Which of these 13 crystals that contain tin has an elastic constant C12 of 26 GPa, within 4 GPa? We find out by calculating elastic constant C12 for one candidate after another with r2SCAN+D3(BJ) in VASP.

From earlier calculations we already know the mean nearest-neighbour distance for every candidate. The table lists them.

| candidate | mean nearest-neighbour distance (Å) |
|---|---|
| CdSnAs2 (I-42d) | 2.6201 |
| SnSeS (P3m1) | 2.6247 |
| SnBr4 (P-43m) | 2.4560 |
| BaSnO3 (cubic perovskite) | 2.2352 |
| SnAs (rock salt) | 2.8544 |
| SnI4 (P-43m) | 2.6845 |
| SnSeS (P-3m1) | 2.6410 |
| AlSnPS (P3m1) | 2.4219 |
| SrSnO3 (cubic perovskite) | 2.1941 |
| HfSnS4 (P3m1) | 2.5506 |
| SnS2 (R-3m) | 2.5681 |
| SnC (zinc blende) | 2.1838 |
| SnSe2 (R-3m) | 2.7120 |

In crystals that contain tin, the trend from earlier results is that the elastic constant C12 is mostly lower where the mean nearest-neighbour distance is larger. We'll let that guide the choice.

1. We begin with SnBr4 and get an elastic constant C12 of 4 GPa.
2. This is too low. A crystal with a smaller mean nearest-neighbour distance is next. This is BaSnO3, with a mean nearest-neighbour distance of 2.2352 Å. It gives 97 GPa.
3. A linear estimate from the last two runs points to a mean nearest-neighbour distance of around 2.4038 Å. So next is AlSnPS, at 2.4219 Å, and the result is 30 GPa.

That's within the tolerance of the target, so we have found our crystal.